At which biaxial strain in the (001) plane does the strain normal to the plane of GaIn3As2P2 (Cm) reach -1.76 %, within 0.20 %? Calculations with PET-MAD-S 1.6 in UPET answer this. Only the settings -2, -1, +1 and +2 % are available for runs.

A first run at -2 % yields 1.75 %. The current value is too high. Since a crystal that is stretched in a plane usually gets thinner across it, the next run uses +1 %, which gives -0.97 %.

The last two runs give a linear estimate of about +1.9 %, so the next run is at +2 %, the nearest available setting. It gives -1.83 %. This is within the tolerance, so the search ends.